The aim of this experiment is to find the pressure at which GaB5P3N3 (P3m1) has a lattice parameter a of 2.7328 Å, with a tolerance of 0.0010 Å. The runs use LDA in CP2K. Within this protocol, a run can be made at each of 0, 1.5, 3 and 4.5 GPa, and at no setting outside this list.

At 0 GPa, the starting point, the calculation gives 2.7557 Å.

The value so far is too high. Since pressure usually shortens the lattice parameters, the next run moves to 1.5 GPa, which gives 2.7475 Å.

The last two runs, joined by a straight line, point to roughly 4.2 GPa. The closest setting that can be used is 4.5 GPa, and it yields 2.7321 Å.

With this the target of 2.7328 Å is met within the tolerance, and the search is complete.